Here I looked for the biaxial strain in the (001) plane that gives Al4As2PN (Cm) a volume per atom of 18.39 Å³, allowing a deviation of 0.06 Å³. All runs used PBEsol in VASP 6.6.1. Keep in mind that we can only run the calculations at -3, -1.5, 0, +1.5 and +3 %, so the answer has to be one of those settings.

Starting at 0 %, the value is 18.51 Å³. The current result is too high, and stretching a crystal usually gives it more volume. Putting those two together, the next setting to try was -1.5 %. It gave 18.21 Å³. Between -1.5 % and 0 % there is no setting left to try, and neither result is within the tolerance of the target. The target, 18.39 Å³, lies between them. The nearest result is that of 0 %, 18.51 Å³, and a linear interpolation puts the crossing at about -0.6 %.